The question is this. At which pressure does the density of PbF2 (fluorite) reach 8.3 g/cm³, within 0.1 g/cm³? Calculations with r2SCAN in GPAW 26.7.0 will answer it. The choice of setting is limited. A run can be made at 0, 5, 10, 15 and 20 GPa only.

The first setting is 0 GPa. It gives 7.9 g/cm³. The current value is too low. We recall that pressure raises the density. This points to 5 GPa as the next setting, and the calculation gives 8.3 g/cm³. This lies within the tolerance of the target, so the search ends.